Calculations with AM05 in SIESTA 5.4.2 locate the biaxial strain in the (0001) plane that brings the volume per atom of AuSn (NiAs type) to 23.13 Å³, within 0.06 Å³. Results are available solely for -2, -1, 0, +1 and +2 %.

Initially, at -2 %, the value is 22.30 Å³. The result is too low, and because stretching a crystal usually gives it more volume, the correction points toward 0 %. The run there gives 22.80 Å³. A linear estimate places the target at about +1.3 %. The run at the nearest setting, +1 %, yields 23.12 Å³. The result matches the target of 23.13 Å³ within the tolerance, so the search ends after three runs.